### Matching a set formation energy within a group of crystals of three elements

The search looks among 12 crystals of three elements for one with a formation energy of -2.100 eV/atom, within 0.100 eV/atom. Each candidate is calculated in turn with SevenNet-l3i5+D3(BJ) in SevenNet. The table lists the candidates with their mean nearest-neighbour distance. The values come from earlier calculations.

```
candidate,structure,mean nearest-neighbour distance (Å)
GaIn7Se8,Cm,2.622
Sc4GeO8,C2/m,1.980
ZnHgSe2,R3m,2.535
YSc4N5,C2/m,2.220
Al2AsP,R3m,2.380
LaNbO4,P-4m2,2.187
Si2SnO6,C222,1.656
LuAlO3,P3m1,1.941
SnSiO4,Cmmm,1.838
Al2CO,Ima2,1.913
GaCuBr4,C2/m,2.573
MgTiO3,P4mm,1.885
```

In crystals of three elements, the mean nearest-neighbour distance and the formation energy mostly rise together, as earlier results show. Those with a larger mean nearest-neighbour distance thus tend to have a higher formation energy. This guided the search.

The search begins with ZnHgSe2, which gives -0.390 eV/atom.

The result is above the target. So the next candidate has a smaller mean nearest-neighbour distance: Sc4GeO8, at 1.980 Å. It gives -3.087 eV/atom.

A linear estimate from the last two results gives a mean nearest-neighbour distance of about 2.183 Å. The closest remaining crystal is LaNbO4, at 2.187 Å. Its result is -2.824 eV/atom.

The result is too low. The next crystal, Al2AsP, has a larger mean nearest-neighbour distance of 2.380 Å. It yields -0.517 eV/atom.

A straight line through the two latest results points to a mean nearest-neighbour distance near 2.248 Å. YSc4N5 has a mean nearest-neighbour distance of 2.220 Å, the closest among those left. The result is -2.035 eV/atom.

This crystal is the one sought. The search needed five runs in total.